To find the crystal among 11 crystals of space group Pmmm whose formation energy is -2.02 eV/atom, within 0.10 eV/atom, the candidates were calculated one by one with Quantum ESPRESSO 7.5 at the PBEsol level.

Earlier calculations provide the mean nearest-neighbour distance of all the candidates, and these values are collected in the following table.

```
candidate    mean nearest-neighbour distance (Å)
HfWSn2O8                                  2.0301
Mn2PdPt                                   2.6718
ZrTi2NbSi4                                2.5928
SrCaTiNbO6                                2.1245
Mn3In2Co3N2                               2.0558
YSc5N6                                    2.2378
TiAl                                      2.8068
SrCaTiMnO6                                2.0422
SnSiO4                                    1.8779
Ti3VSi4                                   2.5557
Ti3TaSi4                                  2.5854
```

Since earlier results for crystals of space group Pmmm show that a larger mean nearest-neighbour distance generally comes with a higher formation energy, this was used as a guide in the search.

1. The first candidate is SrCaTiMnO6, whose formation energy comes out as -2.81 eV/atom.
2. The value is below the target, so the search moves to a candidate with a larger mean nearest-neighbour distance. This is YSc5N6, whose mean nearest-neighbour distance is 2.2378 Å, and it gives -2.03 eV/atom.

Finally, YSc5N6 gives -2.03 eV/atom, meeting the target of -2.02 eV/atom after two runs.